**Biaxial strain in the (0001) plane as a handle on the band gap of GaS (P6_3/mmc)**

We look for the biaxial strain in the (0001) plane that gives GaS (P6_3/mmc) a band gap of 0.91 eV, within 0.07 eV, using LDA calculations in FLEUR. Before these calculations, the structures had been relaxed with another method, PBE+D3(BJ). For this exercise, the available settings are limited to 0, +1.5, +3 and +4.5 %.

The search begins at +4.5 %, which gives 0.44 eV. Since the starting setting was an extreme one and its result came out too low, the search can only move in one direction. Trying +1.5 % gives 1.07 eV. The target lies between the results at +1.5 % and +4.5 %, so the next run is at +3 %, between the two. It gives 0.74 eV. In the end, neither +1.5 % nor +3 % gives a result within the tolerance, although 0.91 eV lies between their results and the two settings are neighbours. The closer one is +1.5 %, at 1.07 eV. A straight line through both results hits the target near +2.2 %.